**A shear modulus to order: choosing from crystals that contain zirconium**

Using PET-OMAD-S in UPET, I searched 9 crystals that contain zirconium for a shear modulus of 96.24 GPa, within 3.00 GPa, one calculation at a time.

Here is the formation energy of each candidate, as found in earlier calculations.

| candidate | structure | formation energy (eV/atom) |
|---|---|---|
| Zr5HfAl2N2 | Amm2 | -1.0766 |
| Lu2ZrB6 | R-3m | -0.7768 |
| ZrHf4N5 | I4/m | -1.9475 |
| ZrTiNbN3 | P3m1 | -1.6864 |
| ZrTaCu2 | P-6m2 | 0.2261 |
| Zr2HfCN2 | C2/c | -1.6872 |
| ScZr2C3 | I4/mmm | -0.7090 |
| ZrWSi3Ge | Amm2 | -0.3563 |
| Zr4HfCN4 | Imm2 | -1.7937 |

For crystals that contain zirconium, earlier results show a clear tendency: a higher formation energy mostly comes with a lower shear modulus. I let this guide the choice. I started with ScZr2C3, which gives 120.54 GPa. Since the value is too high, I chose ZrWSi3Ge, with a formation energy of -0.3563 eV/atom, which is higher. The result is 97.85 GPa. That value is what I was looking for, so the search ends with this crystal.